Tuning the volume per atom of Ga2In2TeSe3 (P3m1) by biaxial strain in the (0001) plane

I searched for the biaxial strain in the (0001) plane that gave Ga2In2TeSe3 (P3m1) a volume per atom of 28.85 Å³ within 0.03 Å³, calculating each setting with PET-OMat-S+D3(BJ) in UPET 0.3.1. The calculations could only be run at 0, +0.5, +1 and +1.5 %.

The starting point was +1 %, and the run there gave 28.68 Å³. The result so far was too low, and stretching a crystal usually gives it more volume. That pointed to +1.5 % as the next setting, which gave 28.87 Å³. With that run inside the tolerance, the search was complete after two runs.